The question is at which thickness of a film with (11-20) faces the ionisation energy of AlGa2SbAs2 (P3m1) reaches 4.95 eV, within 0.02 eV. Calculations with PBEsol in VASP answer it. The crystal structures were relaxed with PBE before these calculations. Runs are available only at 4.2, 6.3, 8.4 and 10.4 Å.

The first setting is 6.3 Å. It gives 5.04 eV.

This is above the target. A second run at 10.4 Å is needed to see the trend. It gives 4.90 eV.

The runs at 6.3 Å and 10.4 Å lie on either side of the target. The next setting, 8.4 Å, lies between them. The result is 4.94 eV.

The target of 4.95 eV is reached within the tolerance. The search ends here after three runs.